Here the target is a static permittivity of 12.48 for NaLi2H3 (P-3m1), within 0.05, and the quantity we vary is the strain along [11-20] under uniaxial stress. Calculations are done with PBEsol in VASP 6.6.1. Keep in mind that calculations are available only at -2, -1, 0, +1 and +2 %, so the answer has to be one of these settings.

The first run, at +1 %, gives 12.71. The value is above the target. With only one point we cannot yet tell the direction, so we try -1 %, which gives 12.26. A straight line through the last two runs reaches the target at about 0.0 %. The nearest available setting is 0 %, which gives 12.46. This meets the target of 12.48 within the tolerance, so no further runs are needed.